### Setting biaxial strain in the (001) plane to obtain a target mean nearest-neighbour distance for Be2C (antifluorite)

For Be2C (antifluorite), the biaxial strain in the (001) plane was sought at which the mean nearest-neighbour distance equalled 1.8509 Å to within 0.0040 Å. The runs used PET-OMat-S in UPET 0.3.1. Only the settings -3, -1.5, 0, +1.5 and +3 % were available for the runs.

A first calculation was made at 0 %. The result was 1.8761 Å. The current value was too high, and stretching a crystal usually moves its atoms apart. Accordingly, -3 % was chosen as the next setting. Its run gave 1.8399 Å. The last two runs, joined by a straight line, pointed to about -2.1 %. At -1.5 %, the closest available setting, the result was 1.8583 Å. No setting satisfied the tolerance. The results for the neighbouring settings -3 % and -1.5 % enclosed the target of 1.8509 Å, and the closer one was for -1.5 %, at 1.8583 Å. A straight line through both results crossed the target at about -2.1 %.

The complete set of runs, in the order they were submitted, is given in the table that follows.

```
strain (%)  mean nearest-neighbour distance (Å)
0                                        1.8761
-3                                       1.8399
-1.5                                     1.8583
```